Our task is to find a crystal. It should have an elastic constant C33 of 60 GPa, within 6 GPa. The candidates are 12 crystals that contain magnesium, and we calculate them one by one with PET-OMat-S in UPET 0.3.1.

We already know the mean nearest-neighbour distance for every candidate from earlier calculations. Here they are.

```
candidate             mean nearest-neighbour distance (Å)
MgGeP2 (I-42d)                                     2.4048
Mg2Cd2TeS3 (P3m1)                                  2.5568
MgHgS2 (I-42d)                                     2.4989
Ca3Gd2Mg3 (R-3m)                                   3.2492
MgO (P4_2/mnm)                                     1.9734
CaMg2Bi2 (P-3m1)                                   3.0315
MgCd4S5 (I-4m2)                                    2.5402
YMgPt (P-62m)                                      2.8525
Mg3Cd4HgSe4S4 (P3m1)                               2.5408
MgZnCd2S4 (P3m1)                                   2.4636
Ca2MgCdO4 (P3m1)                                   2.1820
MgZrCu2O4 (P-6m2)                                  2.0692
```

Earlier results for crystals that contain magnesium show a trend. Those with a larger mean nearest-neighbour distance mostly have a lower elastic constant C33. We use this to guide our choice.

Let us begin with MgGeP2. Its elastic constant C33 is 80 GPa. The target is lower than this. We move to a crystal with a larger mean nearest-neighbour distance. That is MgCd4S5, at 2.5402 Å. The result is 67 GPa. A linear estimate from the last two results places the target near a mean nearest-neighbour distance of 2.6131 Å. The closest remaining candidate is Mg2Cd2TeS3, at 2.5568 Å, giving 69 GPa. The result for Mg2Cd2TeS3 is a surprise. It lies further from the target, although the mean nearest-neighbour distance suggested otherwise. The mean nearest-neighbour distance is not the only factor. The search continues. YMgPt follows, as its mean nearest-neighbour distance of 2.8525 Å is larger and the last result was too high. The result is 112 GPa. With YMgPt, we got further from the target. The rule of thumb did not work here. Other things besides the mean nearest-neighbour distance matter. The search goes on. A larger mean nearest-neighbour distance should bring the value down, so we try Ca3Gd2Mg3 (3.2492 Å) and find 56 GPa. This is the crystal we were looking for. The search stops here.